For FeCo (CsCl type), the pressure is sought at which the lattice parameter a comes to 2.76 Å, with a tolerance of 0.01 Å. Each run is a PBEsol calculation in GPAW. Calculations are available only at 0, 3, 6 and 12 GPa.

The initial run is made at 0 GPa and gives 2.81 Å.

It is known that pressure usually shortens the lattice parameters. Given a result that is too high, the search continued with 3 GPa, which gave 2.80 Å.

A straight line through the last two runs reaches the target at about 15.0 GPa. The nearest available setting is 12 GPa, which gives 2.76 Å.

The value falls within the tolerance, which ends the search after three runs.